Finding a crystal with a given effective hole mass among crystals of three elements

We have 8 crystals of three elements. We want one with an effective hole mass of 0.331 mₑ, give or take 0.060 mₑ. Each candidate is calculated separately with r2SCAN in the unnamed plane-wave code. First, the known values. Earlier calculations give each candidate's band gap, as listed here.

| candidate | band gap (eV) |
|---|---|
| ScAl2N3 (P3m1) | 3.343 |
| HfSiO4 (Cmmm) | 2.423 |
| CaCu2Te2 (P-3m1) | 1.298 |
| Sr4CaO5 (I4/m) | 3.869 |
| AuBS2 (P3m1) | 0.306 |
| Cs2Ge2O3 (R-3m) | 1.450 |
| ThIn4C4 (I4/m) | 0.426 |
| Zn3Te2Se (P3m1) | 1.097 |

Among crystals of three elements, earlier results link the two properties. A larger band gap mostly comes with a larger effective hole mass. That guides the next choice. The first candidate is Zn3Te2Se. Its effective hole mass comes out at 0.241 mₑ. Too low. We move to Cs2Ge2O3, whose band gap is larger at 1.450 eV. That gives 0.307 mₑ. That result falls inside the tolerance. The search ends here with this crystal, after two runs.